Search over 11 films that contain bismuth for a minimum direct gap of 1.02 eV, within 0.09 eV. One PBE calculation per candidate, run in VASP 6.6.1.

Each candidate's mean nearest-neighbour distance is already known from earlier calculations, as listed below.

```
candidate             crystal structure                    film  mean nearest-neighbour distance (Å)
Ba2TaBiO6(010)                     C2/m                   6.1 Å                                2.117
BiSb(11-20)                           –  9 Å, Sb at the surface                                3.003
Al2Ga2BiSb2As(11-20)                  –  9 Å, As at the surface                                2.608
BiSbTe2Se(010)                       Cm                   4.2 Å                                2.739
Bi2SO2(101)                      I4/mmm                   7.4 Å                                2.301
InBBiAs(11-20)                      R3m                   4.1 Å                                2.251
AlInBi2(11-20)                     R-3m                   4.3 Å                                2.834
GaBiO3(001)                        C2/m                  13.8 Å                                2.053
BiVO4(110)                     I4_1/amd                  10.5 Å                                1.821
BiSbO4(010)                        Cmmm                   7.4 Å                                2.063
SrCa2BiP(110)                    P4/mmm                   6.1 Å                                2.915
```

For films that contain bismuth, earlier results link mean nearest-neighbour distance and minimum direct gap: where the mean nearest-neighbour distance is larger, the minimum direct gap is mostly smaller. This sets the order of the search.

The first candidate is Al2Ga2BiSb2As(11-20). Its minimum direct gap comes out as 0.68 eV. Below target. Next is InBBiAs(11-20), with a smaller mean nearest-neighbour distance of 2.251 Å: 1.01 eV. This crystal matches the target within the tolerance, which ends the search after two runs.